# Locating a crystal with a specified density among crystals of space group I-4 that contain selenium

The aim is to find, among 13 crystals of space group I-4 that contain selenium, one with a density of 4.081 g/cm³ within 0.040 g/cm³. Candidates are calculated one by one using PBEsol in VASP 6.6.1.

The table below gives the known mean atomic mass of every candidate.

| candidate | mean atomic mass (u) |
|---|---|
| CdCu2SnSe4 | 84.26 |
| CuAg2AsSe4 | 83.76 |
| GaCu2BiSe4 | 90.21 |
| GaInHgSe4 | 100.15 |
| CaMgW2Se8 | 88.65 |
| Cd5Te4Se | 115.14 |
| CuAgHgGeSe4 | 95.06 |
| ZrHf2TiSe8 | 93.99 |
| GaInCuAgSe4 | 83.98 |
| Li2CdSiSe4 | 58.78 |
| LiLaW2Se8 | 95.44 |
| Cd4HgSe5 | 104.51 |
| MnGaCu2Se4 | 70.95 |

The choice of candidate is guided by earlier results for crystals of space group I-4 that contain selenium: in these, the mean atomic mass and density mostly rise together, so a higher mean atomic mass points to a higher density.

1. The search starts with CaMgW2Se8. Its density comes out at 5.644 g/cm³.
2. Since the value is too high, Li2CdSiSe4 is tried next because of its lower mean atomic mass of 58.78 u. Its result is 4.086 g/cm³.

As this falls within the tolerance, the search ends with this crystal after two runs.